The question here is which of the 13 crystals of three elements comes to a bulk modulus of 42.4 GPa, to within 6.0 GPa. Calculations are done one candidate at a time, with PET-MAD-S 1.6 in UPET 0.3.1. The candidates and their mean nearest-neighbour distances, as obtained in earlier calculations, are as follows:

```
candidate  structure  mean nearest-neighbour distance (Å)
Sc5AlN6         P31m                                2.050
TiW3Ge8           Pm                                2.595
Ge3Se2S        P-3m1                                2.772
NbVN2           P3m1                                1.915
HfNb3Si4          Pm                                2.503
AlInBi2          R3m                                2.796
TaNbSi4           P2                                2.566
Sr2AuP       Heusler                                3.248
TaNbAs2         Imm2                                2.618
GeSnS2        P4/mmm                                2.819
NbW2Mo3         C2/m                                2.739
In2TeS          Fdd2                                2.626
LiMgC12       P6/mmm                                1.571
```

The choice was guided by earlier results for crystals of three elements: where the mean nearest-neighbour distance is larger, the bulk modulus is mostly lower.

TaNbSi4 is calculated first and gives 161.8 GPa. With the result too high, the next choice is GeSnS2, which has a larger mean nearest-neighbour distance (2.819 Å). The calculation gives 55.9 GPa. The value is above the target, so Sr2AuP is chosen for its larger mean nearest-neighbour distance of 3.248 Å. Its result is 47.2 GPa. As this is close enough to the target of 42.4 GPa, no further crystals were examined.